Among 9 crystals that contain tungsten, one with a band gap of 2.116 eV (tolerance 0.100 eV) is sought. Candidates are calculated one after the other with PBE0 in the unnamed code. The crystal structures used here had been relaxed beforehand with PBEsol. Known values of the mean atomic mass for the candidates are collected in this table.

<table>
<tr><th>candidate</th><th>structure</th><th>mean atomic mass (u)</th></tr>
<tr><td>W2MoSi3Ge3</td><td>C2</td><td>85</td></tr>
<tr><td>W2MoSi4Ge2</td><td>C2</td><td>80</td></tr>
<tr><td>W3SeO12</td><td>Pmm2</td><td>51</td></tr>
<tr><td>W2MoSiGe5</td><td>C2</td><td>95</td></tr>
<tr><td>W2MoSi6</td><td>C222</td><td>70</td></tr>
<tr><td>W3TeO12</td><td>Pmm2</td><td>54</td></tr>
<tr><td>W2MoGe6</td><td>C222</td><td>100</td></tr>
<tr><td>WSe3</td><td>P4/ncc</td><td>105</td></tr>
<tr><td>WO3</td><td>P4/ncc</td><td>58</td></tr>
</table>

For crystals that contain tungsten, previous results indicate that the band gap is mostly smaller where the mean atomic mass is higher. This trend is used to choose candidates.

The search begins with W2MoSi3Ge3. Its calculated band gap is 0.831 eV. This is too low, so a crystal with a lower mean atomic mass is next: WO3, whose mean atomic mass is 58 u. It gives 2.988 eV. A straight line through the last two results places the target at a mean atomic mass of about 69 u. The closest remaining candidate is W2MoSi6 (70 u), which gives 0.931 eV. The search was stopped after three runs. Its rule, together with the values obtained, points to a mean atomic mass somewhere between 58 u and 70 u, and no untried candidate lies there. The closest result was the one for WO3, which gave 2.988 eV.